Selecting from crystals that contain tellurium by density

For 13 crystals that contain tellurium, PBEsol calculations in GPAW determine the density one crystal at a time until one matches 9.000 g/cm³ within 0.200 g/cm³.

The mean atomic mass is available in advance for every candidate and appears in the table below.

| candidate | mean atomic mass (u) |
|---|---|
| GaIn2Te3 (P-3m1) | 114 |
| Sn4Pb4Te3SeS4 (R3m) | 118 |
| SnPb4Te3S2 (C2/m) | 139 |
| In3AgAs2Te2 (P-4m2) | 107 |
| Sr4TeO3 (Pm-3m) | 66 |
| BiSbTe2Se2 (Cm) | 124 |
| Ca2MgTe3 (P-3m1) | 81 |
| CsRbTeI6 (F-43m) | 123 |
| MnCdTe2 (P4/mmm) | 106 |
| Pb4Te2SeS (P4/mmm) | 149 |
| HgTe (P3_221) | 164 |
| ReTe2 (Pa-3) | 147 |
| KNaTe (P4/nmm) | 63 |

Among crystals that contain tellurium, a higher mean atomic mass mostly goes with a higher density, according to earlier results. The search uses this to pick candidates. BiSbTe2Se2 comes first and gives a density of 6.454 g/cm³. That is too low, so the next candidate has a higher mean atomic mass: HgTe, at 164 u. It gives 9.131 g/cm³. With this result inside the tolerance, the search is complete.